We want to find, among 14 crystals of three elements, a crystal whose maximum zone-centre phonon frequency without LO shift is 431.2 cm⁻¹, allowing 20.0 cm⁻¹. The maximum zone-centre phonon frequency without LO shift is calculated for one candidate after another with rev-vdW-DF2 in Quantum ESPRESSO 7.5. Earlier calculations give the volume per atom of each candidate, as listed below.

```
candidate         volume per atom (Å³)
SnPbO2 (P4mm)                     19.1
LiAsO2 (P4mm)                     12.4
MoTeSe (P-6m2)                    23.0
LiSbO2 (P4mm)                     14.9
SnPb3O6 (R3)                      16.7
LiPO2 (P4mm)                      11.2
Ga2AsBr (R3m)                     28.3
In2TeSe (R3m)                     33.0
LaTeCl (P6_3mc)                   33.4
In2Ge2O5 (P-3m1)                  13.6
BSbN2 (P-3m1)                     14.2
WMoS4 (P-6m2)                     18.0
LiBiO2 (P4mm)                     14.2
P2Te2Se (R-3m)                    24.4
```

We are guided by earlier results for crystals of three elements, in which those with a larger volume per atom mostly show a lower maximum zone-centre phonon frequency without LO shift. We start with LiSbO2, which gives 517.1 cm⁻¹. We are above the target, so we move to a larger volume per atom and take SnPbO2 (19.1 Å³). The result is 424.0 cm⁻¹. So this is the crystal in question, and no further candidates need to be checked.